Our task is to find the biaxial strain in the (110) plane that brings the volume per atom of SrNiCuAs2 (I-4m2) to 18.091 Å³, within 0.020 Å³. Each trial is a calculation with PBEsol, run in VASP 6.6.1. Only a fixed set of settings can be run: 0, +0.75, +1.5 and +2.25 %.

The first run, at 0 %, gives 17.644 Å³. Here the result is too low. Since stretching a crystal usually gives it more volume, we can tell where to look rather than guess. The next run uses +1.5 %, and it yields 17.930 Å³. A straight line through the last two runs reaches the target at about +2.34 %. The nearest available setting is +2.25 %, which gives 18.081 Å³. We are now within the tolerance, and the search is complete.